Mean nearest-neighbour distance of Sn4TeSeS2 (Pm) as a function of pressure

The task is to find the pressure at which the mean nearest-neighbour distance of Sn4TeSeS2 (Pm) reaches 2.671 Å, within 0.002 Å. PET-OMAD-S calculations in UPET provide the answer. We can run calculations only at 0, 1.5, 3 and 6 GPa.

Starting at 0 GPa, the result is 2.686 Å.

The current result is too high, and pressure usually brings the atoms closer together. The search therefore tries 3 GPa next and obtains 2.670 Å.

That meets the target of 2.671 Å within the tolerance, and the search stops.

Interpolating between the runs, exactly 2.671 Å would occur at about 2.81 GPa.